At which isotropic strain does the pressure of TiC (rock salt) reach -25 GPa, within 2 GPa? Calculations with r2SCAN in the unnamed code are used to answer this. Calculations are available at -2.38, -1.19, +3.02, +4.16 and +5.97 % and at no other settings.

The search opens with a run at +5.97 %, which gives -32 GPa. With the current result too low, the next step follows from the fact that compressing the lattice raises the pressure. That step is +4.16 %, and its value is -25 GPa. This lies within the tolerance of the target, and the search ends after two runs.